Crystals that contain oxygen: identification of a crystal with a specified bulk modulus

Which of 10 crystals that contain oxygen has a bulk modulus of 130.5 GPa, within 5.0 GPa? The bulk modulus is calculated with PBE in Quantum ESPRESSO 7.5, one candidate at a time.

Values of volume per atom for the candidates are known from earlier calculations and are given in the following table.

<table>
<tr><th>candidate</th><th>structure</th><th>volume per atom (Å³)</th></tr>
<tr><td>MgZn2CdO4</td><td>P3m1</td><td>13.344</td></tr>
<tr><td>HfSi2SnO8</td><td>I-4m2</td><td>11.058</td></tr>
<tr><td>Hf3TiO8</td><td>P-43m</td><td>10.963</td></tr>
<tr><td>ZrHfTiGeO8</td><td>Pmmm</td><td>11.603</td></tr>
<tr><td>MgCd3O4</td><td>Pm-3m</td><td>12.901</td></tr>
<tr><td>Sc2TaNbO8</td><td>P2</td><td>11.857</td></tr>
<tr><td>Ca3GeO</td><td>Pm-3m</td><td>21.247</td></tr>
<tr><td>SrO</td><td>rock salt</td><td>17.442</td></tr>
<tr><td>HfO2</td><td>P4_2/mnm</td><td>12.728</td></tr>
<tr><td>GeSnO4</td><td>F-43m</td><td>25.200</td></tr>
</table>

Previous results show that, for crystals that contain oxygen, the volumes per atom and bulk moduli mostly move in opposite directions: a larger volume per atom goes with a lower bulk modulus. The choice was made accordingly. First run, HfSi2SnO8: bulk modulus 196.1 GPa. Above target, hence a candidate with a larger volume per atom: SrO (volume per atom 17.442 Å³) gives 84.9 GPa. A straight line through the last two results puts the target at a volume per atom of about 14.824 Å³. Of those left, MgZn2CdO4 comes nearest (13.344 Å³) and gives 114.7 GPa. Too low. Next is Sc2TaNbO8, whose volume per atom is smaller (11.857 Å³). Result: 172.0 GPa. By the linear estimate, the volume per atom should be about 12.934 Å³. Nearest among the remaining crystals: MgCd3O4, 12.901 Å³, giving 128.3 GPa. This crystal is the one sought, and the search ends here.